# Finding the biaxial strain in the (111) plane that gives BeSe (zinc blende) a chosen volume per atom

The aim is to find the biaxial strain in the (111) plane at which BeSe (zinc blende) has a volume per atom of 16.4 Å³, within 0.1 Å³. Method: r2SCAN in VASP. The search is limited to -3, -2, -1 and 0 %, as runs at other settings are not possible.

A run at 0 % yields 17.2 Å³.

So far the result is too high. Because stretching a crystal usually gives it more volume, the search moves to -1 %, which gives 17.0 Å³.

The last step went the right way but not far enough. At -2 %, further on, the result is 16.7 Å³.

A linear estimate from the last two runs puts the target near -3.0 %. The closest setting, -3 %, gives 16.4 Å³.

This is within the tolerance of the target, so the search ends.